Which thickness of a film with (10-10) faces brings the electron affinity of GaAs (wurtzite) to 3.51 eV, within 0.02 eV? RPBE+D3 calculations in GPAW 26.7.0 are made at several settings to find out. Structures used here come from an earlier relaxation with r2SCAN. The available settings are limited to 3.4, 6.9, 10.3 and 13.7 Å.

Starting at 3.4 Å gives a value of 3.16 eV. An end-of-range setting was used first. Its value was too low, and only one direction was left open. The next run, at 10.3 Å, gave 3.57 eV.

With the target between the values at 3.4 Å and 10.3 Å, the run at 6.9 Å comes next and gives 3.51 eV. This lies within the tolerance of the target, so the search ends.